### Selecting one of the crystals that contain sulfur by its band gap

The search covers 8 crystals that contain sulfur. The goal is a band gap of 1.81 eV, within 0.04 eV. Each candidate is calculated in turn with PBEsol+D3 in SIESTA. The geometries come from an earlier relaxation with HSE06. Known beforehand is the mean atomic mass of every candidate:

| candidate | structure | mean atomic mass (u) |
|---|---|---|
| AlGaAg2S4 | I-4 | 55.1 |
| AlAgS2 | I-42d | 49.7 |
| AlGa3Ag4S8 | C2 | 57.8 |
| Al3GaAg4S8 | C2 | 52.4 |
| In4CdP4S | R3m | 72.8 |
| AgGaS2 | I-42d | 60.4 |
| In2S3 | Cc | 65.2 |
| ZnS | P6_3mc | 48.7 |

The candidates are crystals that contain sulfur. In earlier results for such crystals, a higher mean atomic mass mostly went with a smaller band gap. This rule guides the search.

First comes ZnS, with a band gap of 2.22 eV.

Since this exceeds the target, the search moves to a higher mean atomic mass. AlGaAg2S4 has 55.1 u and gives 1.63 eV.

A straight line through the last two results reaches the target at a mean atomic mass near 53.1 u. The closest candidate still left is Al3GaAg4S8 (52.4 u), which gives 1.83 eV.

This is the crystal sought. The search took three runs.